### Screening of crystals that contain nickel for a target volume per atom

Among 12 crystals that contain nickel, the aim was to find one with a volume per atom of 10.889 Å³ within 0.300 Å³. The volume per atom was calculated for one candidate at a time with PBEsol in SIESTA. The mean atomic mass was already known for every candidate and is listed below.

| candidate | structure | mean atomic mass (u) |
|---|---|---|
| Ni3Te4 | C2/m | 98 |
| NiPdAs | P-62m | 80 |
| Al2Ni3Cu2Rh | Fmm2 | 58 |
| Ni2Ge | P6_3/mmc | 63 |
| Ni6WMo | P-6m2 | 79 |
| NiAgPBr | R3m | 69 |
| NiCu3 | Pmmm | 62 |
| NiPd | P4/mmm | 83 |
| NaNiF3 | Cmcm | 28 |
| Ni3N | P6_322 | 48 |
| NiAgSn2 | P-3m1 | 101 |
| Ni4P3S5 | R3 | 41 |

For crystals that contain nickel, previous results indicated that a higher mean atomic mass was mostly accompanied by a larger volume per atom. This trend was used to choose the next candidate. Starting with Ni3Te4, we obtained 20.032 Å³. Since the value exceeded the target, the next candidate had a lower mean atomic mass. This was Ni4P3S5 (41 u), which gave 13.677 Å³. The value was above the target. A crystal with a lower mean atomic mass, NaNiF3 at 28 u, was calculated next and yielded 10.882 Å³. This value agreed with the target of 10.889 Å³ within the tolerance, and the crystal was taken as the one sought.